**Screening crystals of space group Cmmm that contain fluorine for a target bulk modulus**

The search covers 13 crystals of space group Cmmm that contain fluorine for a bulk modulus of 72.72 GPa, within 2.00 GPa. Each candidate is run separately with PET-MAD-S 1.6 in UPET 0.3.1. Earlier calculations give the mean nearest-neighbour distance of each candidate:

```
candidate  mean nearest-neighbour distance (Å)
RbNa3F4                                  2.377
RbK3F4                                   2.675
MgZnF4                                   1.993
YSc2F9                                   2.031
Cd2SnF6                                  2.367
K2YTe2F                                  2.830
AgAsF4                                   2.099
CuAsF4                                   2.086
Ca3PbF8                                  2.378
LuSc2F9                                  2.025
Sr3PbF8                                  2.514
Rb2YTe2F                                 2.867
Li2YTe2F                                 2.612
```

Among crystals of space group Cmmm that contain fluorine, those whose mean nearest-neighbour distance is larger have mostly shown a lower bulk modulus in earlier results. The search uses this as a guide.

First up is AgAsF4, at 57.84 GPa.

To go up, the next choice is MgZnF4, whose mean nearest-neighbour distance of 1.993 Å is smaller. It gives 105.80 GPa.

Linear estimate: a mean nearest-neighbour distance of about 2.066 Å. Nearest remaining candidate CuAsF4 (2.086 Å), result 71.88 GPa.

This is the crystal that was wanted, and the search ends.